**Effect of share of Sb replaced by P on the formation energy of Ga3Sb2As (Cmc2_1)**

Goal: find the share of Sb replaced by P at which Ga3Sb2As (Cmc2_1) has a formation energy of -0.263 eV/atom, within 0.010 eV/atom. We use PBEsol calculations in the unnamed code. The data set covers 0, 25, 50, 75 and 100 % and no other settings.

The search begins at 25 %, with a result of -0.182 eV/atom.

The result is above the target. A second run at 50 % shows the direction. It gives -0.239 eV/atom.

Still short of the target. We continue in the same direction to 100 %, which gives -0.365 eV/atom.

The results at 50 % and 100 % bracket the target. We run at 75 %, which lies between them, and get -0.289 eV/atom.

The search ends without a match. The target, -0.263 eV/atom, falls between the results for 50 % and 75 %. These are neighbouring settings, but neither is close enough. 50 % comes closest, at -0.239 eV/atom. Linear interpolation puts the target near 62 %.